**Searching among crystals of space group Immm for a prescribed formation energy**

The task is to find one of 13 crystals of space group Immm whose formation energy is -1.551 eV/atom, within 0.060 eV/atom. The formation energy is obtained from calculations with PET-OMat-S in UPET, made for a single candidate at a time.

The table below gives the mean nearest-neighbour distance of every candidate, taken from earlier calculations.

```
candidate,mean nearest-neighbour distance (Å)
Cd3Se2S,2.7991
Zr2HfCN2,2.2837
ZnPb2S3,2.6999
Pb5SeS4,3.0008
Al2GaInTe3Se,2.8560
Nb2MoSi6,2.6462
HgPb2Se3,2.9704
Lu2Se3,2.7996
Zr3Ti2N5,2.1933
CdAg2,2.9724
ZrTi2C3,2.1981
Hf2Ti3N5,2.1572
ZrTaGe2,2.6903
```

Among crystals of space group Immm, a larger mean nearest-neighbour distance has mostly gone together with a higher formation energy in earlier results. The search makes use of this tendency.

A first calculation, for Cd3Se2S, gives -0.486 eV/atom. As the last result is too high, we move to Zr2HfCN2, whose mean nearest-neighbour distance is smaller at 2.2837 Å, and obtain -1.574 eV/atom. This meets the target -1.551 eV/atom within the tolerance, and the search among the crystals concludes after two runs.